**Finding the biaxial strain in the (001) plane at which Ba2CuAg3O4 (C2/m) reaches the wanted band gap**

Using r2SCAN in VASP, we search for the biaxial strain in the (001) plane at which the band gap of Ba2CuAg3O4 (C2/m) equals 1.923 eV within 0.008 eV. The available settings are limited to -1.2, 0, +1.2 and +2.4 %.

We start at -1.2 % and obtain 2.018 eV.

Result of the first run: too high, at the end of the range of settings. The search therefore continues on the one remaining side, with 0 %, which gives 1.982 eV.

The last two runs, joined by a straight line, point to about +2.0 %. The nearest setting available is +2.4 %, which gives 1.859 eV.

A straight line through the last two results meets the target at about +1.2 %, so we run at the nearest available setting, +1.2 %, and get 1.925 eV.

This is within tolerance of the target, so the search ends.